The question is which of 11 crystals that contain aluminium has a band gap within 0.1 eV of 2.2 eV. PBE calculations in SIESTA are done for one candidate at a time. The table below lists the formation energy of each candidate, taken from earlier calculations.

| candidate | formation energy (eV/atom) |
|---|---|
| Sc2AlAs3 (Immm) | -0.9400 |
| HfAl2PbO6 (P4/mmm) | -2.4886 |
| Al2InAs2P (Imm2) | -0.4463 |
| Al8AsP7 (Cm) | -0.6290 |
| La2AlCu (P4/mmm) | -0.2094 |
| Al3NiCu3 (Cm) | -0.3075 |
| Ti2AlGa3O9 (P-3m1) | -2.0046 |
| AlGa3Sb4 (R3m) | -0.1728 |
| NbAlO4 (C2/m) | -2.8907 |
| LuAlGa2O6 (Cm) | -2.5219 |
| Al3In3PN5 (P3m1) | -0.5090 |

Earlier results for crystals that contain aluminium show that those with a higher formation energy mostly have a smaller band gap. This was used to guide the choice. For the first candidate, AlGa3Sb4, the result is 0.0 eV. Too low a value calls for a lower formation energy. The next candidate, Ti2AlGa3O9 with -2.0046 eV/atom, gives 0.4 eV. The value is below the target, and NbAlO4, with a lower formation energy of -2.8907 eV/atom, is tried next. It gives 3.5 eV. A straight line through the last two results puts the target at a formation energy of about -2.5191 eV/atom. Of the candidates left, LuAlGa2O6 comes nearest, with -2.5219 eV/atom, and it gives 2.4 eV. A straight line through the last two results puts the target at a formation energy of about -2.4548 eV/atom. Of the crystals left, HfAl2PbO6 comes nearest, at -2.4886 eV/atom, and gives 2.2 eV. With this result the search is complete: this crystal is the one required.